Aim: among 10 crystals of three elements, find one with a minimum direct gap of 1.0 eV, within 0.1 eV. Candidates are calculated one by one with AM05 in SIESTA 5.4.2.

The table lists the mean nearest-neighbour distance for each candidate, taken from earlier calculations.

| candidate | structure | mean nearest-neighbour distance (Å) |
|---|---|---|
| Mg3CdO4 | P3m1 | 2.02 |
| Ca3BiP | P-6m2 | 2.88 |
| Cd4SeS3 | Amm2 | 2.53 |
| HfSn3F10 | Pmmm | 2.30 |
| In4AsP3 | Amm2 | 2.58 |
| B4SbAs3 | Cm | 2.10 |
| RbNbO3 | Amm2 | 2.09 |
| LiZnN | half-Heusler | 2.11 |
| ScInN2 | R-3m | 2.27 |
| TiSiO4 | I-4m2 | 1.80 |

Earlier results for crystals of three elements show that those with a larger mean nearest-neighbour distance mostly have a smaller minimum direct gap. This guides the choice here, though the rule is drawn from crystals of three elements only.

For RbNbO3, the first candidate, the minimum direct gap is 2.9 eV.

That is too high, so next comes a crystal with a larger mean nearest-neighbour distance: In4AsP3, at 2.58 Å. It gives 0.3 eV.

A straight line through the last two results puts the target at a mean nearest-neighbour distance of about 2.45 Å. Of those left, Cd4SeS3 comes nearest (2.53 Å) and gives 1.0 eV.

This crystal is the one sought. The search is complete after three runs.